# Reaching a target volume per atom in Al2InN3 (Cmc2_1) by varying the biaxial strain in the (001) plane

Goal: a volume per atom of 12.59 Å³ for Al2InN3 (Cmc2_1), within 0.04 Å³, by choosing the biaxial strain in the (001) plane. Method: MACE-MPA-0, run in MACE 0.3.16. Only the settings -1.5, 0, +1.5 and +3 % are open to us.

We begin at -1.5 %. The result is 11.85 Å³. At this point the value is too low. A known fact helps here: stretching a crystal usually gives it more volume. It points the search toward +1.5 %. The value for +1.5 % is 12.36 Å³. A linear estimate from the last two runs points to about +2.9 %. The closest setting we can use is +3 %. The result there is 12.59 Å³. That result is close enough to the target of 12.59 Å³. The search stops here.